For Si7Ge (Cmm2), the pressure is sought that gives a maximum zone-centre phonon frequency without LO shift of 506.45 cm⁻¹, with a tolerance of 2.00 cm⁻¹. All runs use GFN1-xTB in tblite. Calculations can be carried out at the following settings only: 0, 1.5, 3 and 4.5 GPa.

First setting: 0 GPa. Result: 461.18 cm⁻¹. Since the result at the extreme setting was already too low, the search continues on the one remaining side with 1.5 GPa, which gives 478.35 cm⁻¹. Estimate (straight line through the last two runs): about 4.0 GPa. Next run at 4.5 GPa, nearest available. Result: 507.56 cm⁻¹. The value is within the tolerance, which ends the search after three runs.